Among 8 crystals of space group Pmm2, one with a maximum atomic spin moment of 1.8 μB, within 0.1 μB, is sought. The maximum atomic spin moment is calculated for one candidate after another with LDA in FLEUR. Structures relaxed previously with PBE were used for these calculations.

Values of the density of states near the Fermi level, obtained in earlier calculations, are given for each candidate in the following table.

```
candidate	DOS within 0.2 eV of the Fermi level (states/eV per atom)
Co2Ni2PdPt3	1.52
MnFeCo2Ni4	1.16
FeNi2Pt	0.95
FeCo3	1.40
FeNi2Rh	1.08
FeCoPd2	0.95
CoAg2Au	1.06
Fe2CoNi2Pt3	0.80
```

Earlier results for crystals of space group Pmm2 show that a higher density of states near the Fermi level mostly goes with a smaller maximum atomic spin moment. This is used to guide the choice.

1. The first candidate is FeNi2Pt, for which a maximum atomic spin moment of 2.9 μB is obtained.
2. Too high a value is obtained, so the search moves to a higher density of states near the Fermi level. For Co2Ni2PdPt3, with 1.52 states/eV per atom, the result is 1.9 μB.

The crystal sought is thus found after two runs.